My aim is a crystal among 12 point defects in crystals that contain silicon with a substitution energy of 3.254 eV, give or take 0.200 eV. I run PBEsol calculations in the unnamed plane-wave code for one candidate after another.

I start from earlier calculations, which give the change in volume per atom for every candidate:

| candidate | crystal structure | defect | change in volume (%) |
|---|---|---|---|
| MgSiO3 | R-3 | In-doped, cell of 40 atoms | 4.1 |
| Ti3PtSi4 | Pm | Ta-doped, cell of 32 atoms | 0.3 |
| WSi2 | I4/mmm | Bi-doped, cell of 48 atoms | 2.1 |
| Zn2SiO4 | I-42d | In-doped, cell of 42 atoms | 2.3 |
| Si3Ge3SnC | Pmm2 | B-doped, cell of 32 atoms | 1.0 |
| Ta5Si3 | I4/mcm | In-doped, cell of 32 atoms | 1.6 |
| Sc5Si3 | P6_3/mcm | Zr-doped, cell of 48 atoms | 0.0 |
| Mg2Si | antifluorite | Sn-doped, cell of 48 atoms | 1.3 |
| VSiC2 | P3m1 | Bi-doped, cell of 48 atoms | 2.4 |
| BaPtSi3 | I4mm | Ag-doped, cell of 25 atoms | 1.2 |
| ThLaPt4Si4 | Cmmm | Ga-doped, cell of 30 atoms | 0.9 |
| CoSi2 | fluorite | Rh-doped, cell of 24 atoms | 1.0 |

For point defects in crystals that contain silicon, the substitution energy is mostly higher where the change in volume per atom is larger, according to earlier results. This guided my choice. The first calculation, for Zr-doped Sc5Si3, gives 0.048 eV. Since the result is too low, I moved to In-doped MgSiO3, whose change in volume per atom is larger at 4.1 %. The result is 6.802 eV. A straight line through the last two results puts the target at a change in volume per atom of about 1.9 %. Of the remaining candidates, Bi-doped WSi2 comes nearest (2.1 %), and it gives 4.362 eV. Drawing a straight line through the two latest results suggests a change in volume per atom of roughly 1.2 %. The closest remaining crystal is Ag-doped BaPtSi3, at 1.2 %, which yields 1.987 eV. From a linear estimate over the last two runs, the change in volume per atom should be about 1.7 %. The closest remaining candidate is In-doped Ta5Si3 at 1.6 %, which gives 2.045 eV. At this stage I have no further candidate to try. According to my results and the rule behind the search, the change in volume per atom of the wanted crystal should be between 1.6 % and 2.1 %, and none of the untried crystals lies there. The closest I reached was 4.362 eV, for Bi-doped WSi2.